## Which of the crystals that contain oxygen has the required maximum zone-centre phonon frequency without LO shift

The problem is to find which of 9 crystals that contain oxygen has a maximum zone-centre phonon frequency without LO shift of 822.29 cm⁻¹, within 6.00 cm⁻¹. The maximum zone-centre phonon frequency without LO shift is calculated with PBE in the unnamed code, for one candidate at a time. We begin from the values of mean nearest-neighbour distance found in earlier calculations, which are given for each candidate in the table.

| candidate | mean nearest-neighbour distance (Å) |
|---|---|
| Ca2NbBiO6 (Amm2) | 2.0154 |
| SnSiO4 (Cmmm) | 1.8534 |
| Sr2ZrPbO6 (P4/mmm) | 2.2678 |
| Ti2Sn3O10 (P4_2/mnm) | 2.0039 |
| CaMnO2 (I4_1/amd) | 2.2904 |
| LiAlO2 (R-3m) | 1.9780 |
| Sr2HfFeO6 (Fm-3m) | 2.0904 |
| GaAgO2 (P6_3/mmc) | 2.0469 |
| Sr2SnPbO6 (P4/mmm) | 2.2412 |

For crystals that contain oxygen, earlier results indicate that the maximum zone-centre phonon frequency without LO shift is mostly lower where the mean nearest-neighbour distance is larger. The choice of candidate is guided accordingly.

For Sr2ZrPbO6, the first candidate, the maximum zone-centre phonon frequency without LO shift is found to be 717.14 cm⁻¹.

The result falls short of the target. We therefore turn to Sr2HfFeO6, whose mean nearest-neighbour distance is smaller at 2.0904 Å, and obtain 791.92 cm⁻¹.

Joining the last two results by a straight line, we expect the target at a mean nearest-neighbour distance of roughly 2.0184 Å. Among the candidates left, Ca2NbBiO6 (2.0154 Å) is nearest, and its result is 822.64 cm⁻¹.

The result matches the target of 822.29 cm⁻¹ within the tolerance, so this is the crystal we were looking for.